This page tracks a search: what biaxial strain in the (10-10) plane brings the strain normal to the plane of AlIn2Cu3O6 (P-3m1) to 1.22 %, to within 0.10 %? The calculations use SevenNet-l3i5 in SevenNet. The workflow accepts only -1, -0.5, +0.5 and +1 % as settings, so the answer has to come from this list.

The first run, at +1 %, gives −1.13 %.
With the value too low, we turn to −0.5 %, because a crystal that is stretched in a plane usually gets thinner across it. This run gives 0.60 %.
Fitting a straight line to the last two runs puts the target near −1.04 %. We take −1 %, the closest setting, which yields 1.23 %.
That is within the tolerance, so no further runs are needed.